## Searching crystals that contain sodium for a given effective electron mass

Question: which of 12 crystals that contain sodium has an effective electron mass of 0.149 mₑ, within 0.010 mₑ? We calculate the effective electron mass with PBE in FLEUR, one candidate at a time. All structures were first relaxed with r2SCAN. The calculations here then started from them.

Known band gaps of the candidates, from earlier calculations:

| candidate | structure | band gap (eV) |
|---|---|---|
| NaAsSe2 | R-3m | 0.8 |
| NaLaHf2O6 | Fm-3m | 2.7 |
| Rb3NaH4 | Pmmm | 2.4 |
| Cs3NaH4 | Pmmm | 1.7 |
| RbNaSe | half-Heusler | 1.8 |
| NaBiO2 | I4_1/amd | 1.0 |
| CsNaSe | half-Heusler | 1.6 |
| RbNaH2 | P4/mmm | 2.1 |
| Na3Sb | P6_3/mmc | 0.4 |
| K3NaH4 | Pmmm | 2.9 |
| NaBiSO | I4_1md | 0.4 |
| NaBr | rock salt | 4.2 |

In earlier results for crystals that contain sodium, band gap and effective electron mass mostly rise together: a larger band gap, a larger effective electron mass. That tells us where to look. Starting with Cs3NaH4, we get an effective electron mass of 0.492 mₑ. Above target. Next is NaBiO2, with a smaller band gap of 1.0 eV. Result: 0.262 mₑ. On a straight line through the last two points, the target needs a band gap of roughly 0.7 eV. Nearest among those left: NaAsSe2, at 0.8 eV. It gives 0.147 mₑ. That settles it. This crystal is the one looked for.